The question is which of 12 crystals of two elements reaches a minimum optical phonon frequency of 60.0 cm⁻¹, give or take 6.0 cm⁻¹. Each candidate gets its own PBEsol calculation in the unnamed plane-wave code. Let's start from what we have: the bulk modulus of every candidate, known from earlier calculations.

| candidate | structure | bulk modulus (GPa) |
|---|---|---|
| LaB6 | Pm-3m | 181 |
| NiCu7 | Fm-3m | 177 |
| Th2Pd | I4/mcm | 93 |
| Nb2Se5 | Pmmn | 28 |
| Cr3Ge2 | P-6m2 | 195 |
| TaRh3 | Cu3Au type | 293 |
| NbN | NiAs type | 342 |
| Sn4Pb | I-4m2 | 38 |
| In3Au2 | P-3m1 | 70 |
| TiPt3 | Cu3Au type | 267 |
| TiB2 | P6/mmm | 266 |
| Co7Ni2 | P-31m | 241 |

So to pick the next candidate, we lean on what earlier results show for crystals of two elements: those with a higher bulk modulus mostly have a higher minimum optical phonon frequency. First up is LaB6: 186.2 cm⁻¹. The value being too high, the search turns to In3Au2, which has a lower bulk modulus (70 GPa). Its calculated value is 44.7 cm⁻¹. From a straight line through the last two results, the target sits at about 82 GPa in bulk modulus. Nearest of the remaining candidates is Th2Pd (93 GPa), which gives 62.8 cm⁻¹. This one meets the target of 60.0 cm⁻¹ within the tolerance, which makes it the crystal we were after.